The question is at which shear strain between [001] and [110] the minimum direct gap of MgO (rock salt) reaches 4.333 eV, to within 0.007 eV. We answer it by calculation with PBE+D3(BJ) in CP2K. It is worth stating the constraint explicitly: the only settings available for runs are 0, +1.12, +2.25 and +3.38 %.

Starting at 0 %, we find 4.421 eV.
With the first run at one end of the range and its value too high, there is only one direction left to search. +1.12 % comes next and yields 4.377 eV.
From a linear estimate based on the last two runs, the target should lie near +2.2 %. The run at +2.25 %, as close as the settings allow, gives 4.331 eV.
The result is close enough to the target of 4.333 eV, and no further runs are needed.